Which share of S replaced by Te brings the lattice parameter a of WMoSe2S2 (Pm) to a set value

For WMoSe2S2 (Pm), the lattice parameter a is to be brought to 5.7347 Å, within 0.0200 Å, by choosing the share of S replaced by Te. Calculations with r2SCAN+D3(BJ) in VASP 6.6.1 at different settings settle the question. Here the available settings are 0, 25, 50, 75 and 100 %, and results exist for no others.

Starting at 0 %, the result is 5.5950 Å. We started at one end of the available settings, and the value there is too low. Only the settings on the opposite side can help, so the next run uses 25 % and yields 5.6624 Å. On a straight line through the last two points, the target lies at about 52 %. The closest setting we can use is 50 %, and there the result is 5.7449 Å. This is within the tolerance, so the search ends here after three runs.

Each run mentioned above appears once in the table that follows, in the order it was done.

```
share replaced (%)   a (Å)
0                   5.5950
25                  5.6624
50                  5.7449
```